Among 10 crystals that contain ruthenium, is there one whose density comes to 8.1 g/cm³, within 0.2 g/cm³? The density of each candidate is worked out in turn, using r2SCAN in the unnamed plane-wave code. What we do know beforehand is the mean atomic mass of every candidate, as follows.

\begin{tabular}{lrr}
\hline
candidate & structure & mean atomic mass (u) \\
\hline
LaRu2P2 & I4/mmm & 80.6 \\
NiRu2Si6 & Immm & 47.7 \\
Nb3Ru & Fm-3m & 94.9 \\
Ti2RuMo & P4/mmm & 73.2 \\
ZrNiRuSi2 & I-4m2 & 61.4 \\
NiCuRu2 & P3m1 & 81.1 \\
TaNbRuW & F-43m & 139.7 \\
KLaRuO4 & I4mm & 49.0 \\
NiIr2RuSi8 & P2/m & 64.1 \\
NiRuSi2 & P4mm & 54.0 \\
\hline
\end{tabular}

Earlier results for crystals that contain ruthenium show that those with a higher mean atomic mass mostly have a higher density as well, which helps to guide the choice.

The first candidate is NiRuSi2, with a density of 7.3 g/cm³. The result falls short, pointing to a crystal with a higher mean atomic mass. We take ZrNiRuSi2, at 61.4 u, and obtain 7.1 g/cm³. Contrary to the rule of thumb, ZrNiRuSi2 takes us further from the target, a reminder that the mean atomic mass is not the whole story. We carry on. To bring the value up, the next choice has a higher mean atomic mass: Ti2RuMo, at 73.2 u, giving 8.1 g/cm³. That settles it: this is the crystal that meets the target of 8.1 g/cm³.